## Tuning the volume per atom of Ni3PtSi3Ge (Pm) by pressure

At which pressure does Ni3PtSi3Ge (Pm) have a volume per atom of 12.578 Å³, to within 0.030 Å³? We address this with PBEsol calculations in VASP 6.6.1. Only the settings 0, 3, 6 and 9 GPa were available for the runs.

The starting point is 0 GPa. It gives 12.959 Å³. The value obtained so far is too high. Since pressure lowers the volume per atom, the search moves to 3 GPa. This run gives 12.749 Å³. A linear estimate from the last two points puts the target near 5.4 GPa. We run at 6 GPa, the closest setting available. The result is 12.557 Å³. This is close enough to the target value of 12.578 Å³. The search therefore ends.